A search among crystals of space group P3m1 for a given minimum direct gap

The aim is to find, among 10 crystals of space group P3m1, one whose minimum direct gap is 2.17 eV within 0.08 eV. Candidates are done one at a time, with r2SCAN+D3(BJ) in VASP 6.6.1. The crystal structures used here were relaxed beforehand with PBEsol. The mean atomic mass of each candidate is already known:

```
candidate   mean atomic mass (u)
AlInSbP                       74
MgCd5Se4S2                    81
Al3As2P                       44
Si2PbC3                       50
Cd5HgSe4S2                    95
ZnCd5Se4S2                    84
MgZnCd2S4                     55
CdHgSeS                      106
Al2AsP                        40
MgCdTe2                       98
```

Among crystals of space group P3m1, those with a higher mean atomic mass mostly have a smaller minimum direct gap. Earlier results show this. The search uses it.

1. The first calculation, for CdHgSeS, gives 0.28 eV.
2. That is too low. The next candidate has a lower mean atomic mass. It is MgZnCd2S4, at 55 u, and it gives 2.16 eV.

The target is met by MgZnCd2S4, with 2.16 eV, after two runs.